The biaxial strain in the (100) plane required for the band gap of LaLuAl2O6 (I-42m) to reach 3.85 eV, within a tolerance of 0.02 eV, is located by a series of PBEsol runs in VASP. The accessible settings were limited to -2.4, -1.2, 0, +1.2 and +2.4 %, and no intermediate values were considered.

The first run, at 0 %, gives 3.80 eV. As this value lies below the target and the direction of change is not yet known, a second run is performed at +1.2 %, giving 3.68 eV.

The last step went in the wrong direction, so -2.4 %, on the other side, is tried next, giving 3.89 eV. From a straight line through the two most recent results, the target is expected at about -1.7 %. At -1.2 %, the nearest available setting, 3.84 eV is obtained. The tolerance is therefore satisfied, and the search was completed after four runs.